Which of 15 crystals of space group I-4 has a volume per atom of 22.6 Å³, within 0.9 Å³? The volume per atom was calculated with PET-OMat-S in UPET, one candidate at a time. The candidates are listed below together with their mean atomic mass, which was already available.

```
candidate	mean atomic mass (u)
Au2GePbSe4	123.7
AlGaIn2Sb4	101.7
GaPO4	27.4
AlPO4	20.3
AlGa4Sb5	91.5
BaNiSnTe4	117.9
ZrSi5N8	24.6
Cu2ZnSnSe4	78.4
Ag2SnPbSe4	107.2
BPO4	17.6
Cd2GeSnAs4	89.5
LiZnPS4	33.1
CdCuGe2P4	55.6
Si4Ge5Sn	59.4
Li2CdSiS4	35.3
```

The choice is guided by earlier results for crystals of space group I-4. In these, crystals with a higher mean atomic mass mostly also have a larger volume per atom.

First in line is BaNiSnTe4. Its volume per atom is 32.5 Å³.

The result lies above the target. We therefore moved to a lower mean atomic mass and tried Si4Ge5Sn (59.4 u), which gives 23.3 Å³.

That settles it. This crystal is the one looked for, after two runs in total.